Which biaxial strain in the (010) plane gives RhRu11 (Amm2) an in-plane stress of -15.918 GPa, within 1.000 GPa? Runs with PET-OMat-S in UPET 0.3.1 settle it. The search is limited to -2.4, -1.2, +1.2 and +2.4 %, as runs at other settings are not possible.

First run: -1.2 %, result -7.482 GPa.
So far the result is too high. Because more stretching needs more tensile stress, the search moves to -2.4 %, which gives -15.809 GPa.
Close enough to the target. Search finished after two runs.